The aim is to find, among 9 crystals that contain sulfur, one with a formation energy of −0.62 eV/atom, within 0.02 eV/atom. Candidates are calculated one by one with SevenNet-l3i5 in SevenNet. For every candidate the mean atomic mass is known in advance:

```
candidate            mean atomic mass (u)
KNa2S3 (Amm2)                        30.2
Cd3SnS4 (Cmmm)                       73.0
MgZnCd2S4 (P3m1)                     55.3
RuPbSO3 (Amm2)                       64.7
NaSnS2 (Imma)                        51.5
GePbSeS (P4/mmm)                     97.7
Zn3SeS2 (P3m1)                       56.5
ZnAu2GeSe2S2 (Fmm2)                  94.3
Zn4SeS3 (P3m1)                       54.6
```

In earlier results for crystals that contain sulfur, mean atomic mass and formation energy mostly rise together. A candidate with a higher mean atomic mass is therefore expected to have a higher formation energy.

The first candidate is Zn3SeS2, with a formation energy of −0.77 eV/atom. Too low. Next comes Cd3SnS4, with a higher mean atomic mass of 73.0 u. Result: −0.47 eV/atom. The last two results, joined by a straight line, reach the target at a mean atomic mass of about 64.8 u. Of those left, RuPbSO3 (64.7 u) is closest. It gives −0.63 eV/atom. The result lies within the tolerance, so this is the crystal being sought.